At which biaxial strain in the (001) plane does the density of MgO (rock salt) reach 3.51 g/cm³, within 0.01 g/cm³? We answer this with PBEsol calculations in VASP. Only the settings 0, +0.8, +1.6 and +2.4 % are available for runs.

At +2.4 %, the first calculation yields 3.47 g/cm³.

It is known that stretching a crystal usually lowers its density. The value so far is too low, so the next run uses +0.8 %, with a result of 3.55 g/cm³.

The last two runs define a line that meets the target near +1.60 %. Running at +1.6 %, the nearest setting, gives 3.51 g/cm³.

The deviation from the target of 3.51 g/cm³ is within the tolerance, so no further runs are needed.